Task: search 14 crystals of space group Pmm2 for a Young's modulus of 93.32 GPa within 9.00 GPa, running MACE-MPA-0 in MACE 0.3.16 for one candidate at a time. Start from mean nearest-neighbour distance, known for each candidate from earlier calculations.

| candidate | mean nearest-neighbour distance (Å) |
|---|---|
| MnFeW2Si4 | 2.407 |
| Al3InSb4 | 2.703 |
| GaTlSeO | 2.245 |
| In3Au3Sb2 | 2.788 |
| MnCoNi5Pd | 2.524 |
| TiNbCN | 2.209 |
| TiTaSi2 | 2.598 |
| Ti2AgPd | 2.772 |
| SrCaHf2O6 | 2.133 |
| MnFeCo2Ni4 | 2.490 |
| PdPt5Si5Ge | 2.444 |
| HfAg5Sn2 | 2.974 |
| B4SbAsP2 | 2.038 |
| CrMo7N8 | 2.128 |

Guide: in earlier results for crystals of space group Pmm2, the Young's modulus is mostly lower where the mean nearest-neighbour distance is larger.

1. The search begins with MnCoNi5Pd, giving 234.40 GPa.
2. Too high, so the next pick has a larger mean nearest-neighbour distance: In3Au3Sb2, 2.788 Å, giving 22.79 GPa.
3. The last two results, on a straight line, meet the target at a mean nearest-neighbour distance of about 2.700 Å. Nearest among those left: Al3InSb4, 2.703 Å, giving 58.44 GPa.
4. A linear estimate places the target at about 2.620 Å in mean nearest-neighbour distance. Of the remaining crystals, TiTaSi2 (2.598 Å) is nearest. Result: 123.57 GPa.

After four runs, the search for 93.32 GPa stops without a match. The results and the search rule require a mean nearest-neighbour distance between 2.598 Å and 2.703 Å, and none of the remaining candidates lies in that interval. The nearest value found was 123.57 GPa, for TiTaSi2.